### Target shear modulus within crystals of space group P-43m

Target: a shear modulus of 15 GPa, within 1 GPa, among 8 crystals of space group P-43m. Candidates are run one by one with PBE+D3 in CP2K 2026.2. Earlier calculations give the following volume per atom for the candidates.

```
candidate  volume per atom (Å³)
Al4SbAs3                  24.82
CuAg3I4                   33.17
Ga4Sb3P                   27.25
Cd4SeS3                   26.20
B4SbAs3                   14.87
Ga4SbP3                   22.72
Cd4Se3S                   27.93
Cd3HgTe4                  35.28
```

Earlier results for crystals of space group P-43m show that those with a larger volume per atom mostly have a lower shear modulus. This guides the choice here.

The first candidate is Ga4SbP3. Its shear modulus comes out at 44 GPa. Above the target. A larger volume per atom is tried with Cd4Se3S (27.93 Å³), which gives 14 GPa. With this result the search is complete: this crystal meets 15 GPa.